The question here is at which biaxial strain in the (0001) plane the net spin moment per atom of YMoSe3 (P3m1) reaches 0.400 μB, within 0.004 μB. Calculations with PBE+D3(BJ) in VASP are used to answer it. Calculations are available only at the following settings: 0, +1.2, +2.4 and +3.6 %.

We begin at 0 % and obtain 0.241 μB. The opening run was placed at the edge of the range of settings. Its result fell short of the target, which leaves only the settings on one side to explore. Moving to +1.2 % gives 0.277 μB.

The last step went the right way but not far enough, so we go on to +2.4 %, which gives 0.390 μB. That moved in the right direction without reaching the target. A run further on, at +3.6 %, gives 0.401 μB. Since this agrees with 0.400 μB within the tolerance, the search is complete after four runs.